For Mo2TeS3 (single layer), the share of S replaced by Se that gives a lattice parameter a of 3.376 Å within 0.007 Å is determined with Stillinger-Weber, using LAMMPS 22 Jul 2025. Runs are possible only at the following settings: 0, 16.7, 66.7, 83.3 and 100 %.

A first run is made at 66.7 % and gives 3.335 Å. The value falls short of the target. Since the direction is not known from a single run, a second run is made at 0 %, giving 3.239 Å. By linear estimate, the target should be reached at about 95 %. The next run is therefore made at 100 %, which gives 3.374 Å. This is within the tolerance, and the search ends after three runs.